Suppose we need GeSn3O8 (C2/m) with a density of 6.56 g/cm³, within 0.01 g/cm³. Which strain along [100] under uniaxial stress achieves this? Calculations with PBE in VASP will tell. Calculations are available only at the following settings: -4.5, -3, -1.5 and 0 %.

A first calculation at -4.5 % returns 6.60 g/cm³. So far the result is too high. We know that stretching a crystal usually lowers its density. Following that, the next run uses -1.5 % and yields 6.53 g/cm³. Drawing a straight line through the last two points gives an estimate of about -2.8 %. We run the nearest setting, -3 %, and get 6.56 g/cm³. We have reached the target of 6.56 g/cm³ within the tolerance, so we stop.